The aim is to find the biaxial strain in the (001) plane at which NiPtRu2Ge4 (Pm) has a mean nearest-neighbour distance of 2.4561 Å, to within 0.0007 Å. Each trial setting is calculated with PBE using GPAW. Runs are available at -0.8, 0, +0.8 and +1.6 % and at no other settings.

We begin at 0 % and obtain 2.4515 Å.
The value obtained so far is too low. Since stretching a crystal usually moves its atoms apart, the next run uses +1.6 %, which gives 2.4613 Å.
The linear estimate from the last two runs is about +0.75 %. The nearest setting we can use is +0.8 %, and it gives 2.4564 Å.
The result is close enough to the target of 2.4561 Å, and no further runs are needed.